The biaxial strain in the (110) plane at which Al3AsP2 (I-4m2) reaches a given mean nearest-neighbour distance

Let us ask at what biaxial strain in the (110) plane the mean nearest-neighbour distance of Al3AsP2 (I-4m2) equals 2.397 Å, allowing a tolerance of 0.001 Å. The answer comes from calculations with PBEsol, made in VASP. For this question the available settings are -0.5, 0, +0.5 and +1 %, and the answer must be drawn from among them.

The search starts at 0 %, where the calculation gives 2.389 Å.

The value so far is too low. Since stretching a crystal usually moves its atoms apart, the next setting lies on the side that corrects this, and it is +1 %. It gives 2.397 Å.

The result meets the target of 2.397 Å within the tolerance, which ends the search after two runs.